# Screening crystals of space group P3m1 for a particular electronic permittivity

One at a time, 9 crystals of space group P3m1 are examined with PBE in Quantum ESPRESSO to find a crystal whose electronic permittivity comes to 9.8, within 0.2. Previous calculations have established the band gap of all the candidates, which are summarised in the table below.

```
candidate	band gap (eV)
ScGaInN3	1.507
Mg2PI	1.999
ZnBeCdS3	1.735
Mg2PCl	1.803
Al2AsP	1.702
YScGaN3	0.860
Al3AsP2	1.374
ZnBeS2	3.106
Mg2PBr	1.831
```

For crystals of space group P3m1, earlier work suggests a general tendency: where the band gap is larger, the electronic permittivity is mostly lower. The search makes use of this. The first calculation, for ZnBeS2, yields 5.5. With the value below the target, Al2AsP is chosen for its smaller band gap of 1.702 eV. Its result is 8.8. The target should lie near a band gap of 1.277 eV, by a straight line through the last two results. Al3AsP2 has 1.374 eV, the nearest value left. The calculation gives 8.6. Despite its band gap, Al3AsP2 leaves the value further from the target than before. The guide is imperfect, and the search goes on from here. Since the value is too low, the next candidate should have a smaller band gap. YScGaN3, with 0.860 eV, gives 9.7. The result identifies this crystal as the one sought, which concludes the search.